For MoO3 (single layer), we seek the biaxial strain in its plane at which the film height equals 6.26 Å within 0.01 Å, using PBEsol calculations in ABINIT 10.8.3. For reference, the available settings are -1.2, 0, +1.2 and +2.4 %, and no others.

At +2.4 %, the first calculation yields 6.11 Å. Since the first run already used the outermost setting and fell short, only one side of the range is left to try. With 0 %, the value comes out at 6.26 Å. The result meets the target within the tolerance, which ends the search after two runs.